## Searching crystals that contain germanium for a wanted effective hole mass

Target: an effective hole mass of 0.62 mₑ, within 0.05 mₑ, among 13 crystals that contain germanium. Calculations are PBE+D3(BJ) in GPAW, one candidate per run. From earlier calculations I already have the minimum direct gap of each candidate:

\begin{tabular}{lrr}
\hline
candidate & structure & minimum direct gap (eV) \\
\hline
GeSn3SeS7 & P3m1 & 0.74 \\
ZrHfGe2O8 & Pmm2 & 1.06 \\
GeS2 & P4\_2/nmc & 1.22 \\
GeSn3Se3S5 & Pm & 0.56 \\
GeSnSeS3 & P3m1 & 0.81 \\
Si3Ge3As2P4 & Cm & 0.52 \\
SiGeP2 & Cm & 0.36 \\
GeSbSe & Pnna & 0.85 \\
Si4GeC5 & I-4 & 2.08 \\
MoGeAs2F4 & Amm2 & 0.89 \\
MgGeO2 & P4mm & 2.06 \\
GeSn3Se4S4 & P3m1 & 0.55 \\
GeSn3S8 & P2/m & 1.00 \\
\hline
\end{tabular}

For crystals that contain germanium, earlier results suggest that when the minimum direct gap is larger, the effective hole mass is mostly larger as well. That guides my next pick. The first candidate is GeS2, and its effective hole mass comes out as 1.20 mₑ. The result is above the target, so I picked Si3Ge3As2P4, with a smaller minimum direct gap of 0.52 eV. Result: 0.31 mₑ. Linear estimate: minimum direct gap about 0.76 eV. Nearest remaining: GeSn3SeS7, 0.74 eV. Result: 0.87 mₑ. A straight line through the last two results puts the target at a minimum direct gap of about 0.64 eV. Among those left, GeSn3Se3S5 comes nearest (0.56 eV), and it gives 0.65 mₑ. That matches 0.62 mₑ within tolerance, so I have my crystal.